Calculations with PET-MAD-S 1.6 in UPET are used to search 14 crystals that contain palladium for one with a mean nearest-neighbour distance of 2.469 Å, within 0.020 Å. Only one candidate is calculated at a time. The following table gives the known mean atomic mass of every candidate.

| candidate | mean atomic mass (u) |
|---|---|
| YPdBi (half-Heusler) | 134.77 |
| Pd4SiGe3 (Pm) | 83.96 |
| Li2Pd (P6/mmm) | 40.10 |
| CuPd2Sb (P-6m2) | 99.54 |
| Cs2CuPdF6 (Fm-3m) | 54.98 |
| CdPd2 (cubic Laves) | 108.42 |
| AgAuPdBi (R-3m) | 155.06 |
| Au3Pd (Fm-3m) | 174.33 |
| BaPd2SbP (P4mm) | 100.58 |
| ZnPdRuPb (P4mm) | 120.02 |
| ScZnPd (Cmcm) | 72.25 |
| La2Pd2Pb (P4/mbm) | 139.57 |
| CaPd2 (cubic Laves) | 84.31 |
| PdPtSi4 (R-3m) | 68.97 |

The selection is guided by earlier results for crystals that contain palladium, in which a higher mean atomic mass mostly accompanies a larger mean nearest-neighbour distance.

The first candidate chosen is BaPd2SbP. Its mean nearest-neighbour distance is calculated as 2.698 Å.

The value lies above the target. A candidate with a lower mean atomic mass is therefore needed, and Cs2CuPdF6, with 54.98 u, is calculated, giving 2.290 Å.

A straight-line estimate gives a mean atomic mass of approximately 74.99 u for the target. Of the candidates left, ScZnPd lies nearest, at 72.25 u, and a value of 2.684 Å is found.

A straight line through the last two results puts the target at a mean atomic mass of about 62.83 u. Of the remaining candidates, PdPtSi4 comes nearest (68.97 u), and it gives 2.487 Å.

This result is within the tolerance of the target, so the search among the crystals is complete.